This section shows how to search a set of 13 crystals of space group Immm that contain oxygen for a longitudinal speed of sound of 7.723 km/s, within 0.090 km/s. The longitudinal speed of sound of each candidate is calculated in turn with SevenNet-0 in SevenNet. The table below gives the mean atomic mass of each candidate, which is known in advance.

| candidate | mean atomic mass (u) |
|---|---|
| HfSi2GeO8 | 36 |
| SiGeSn2O8 | 39 |
| Sc2TaNbO8 | 41 |
| ZrHf3O8 | 63 |
| Sr2MnO3 | 46 |
| Nb3VO8 | 38 |
| TaNbAl2O8 | 38 |
| Mg4CdO5 | 29 |
| VSn3O8 | 45 |
| Y2TaP3O | 67 |
| ZrTi2RuO8 | 35 |
| NbVSn2O8 | 42 |
| LaScHf2O7 | 59 |

Earlier results for crystals of space group Immm that contain oxygen show that those with a higher mean atomic mass mostly have a lower longitudinal speed of sound. We use this trend to guide our choice.

We begin with Sc2TaNbO8. Its longitudinal speed of sound comes out as 7.153 km/s.

Since the value is too low, the next candidate should have a lower mean atomic mass. We take ZrTi2RuO8 (35 u) and find 7.674 km/s.

This crystal therefore meets the target of 7.723 km/s, and the search is complete. It took two runs.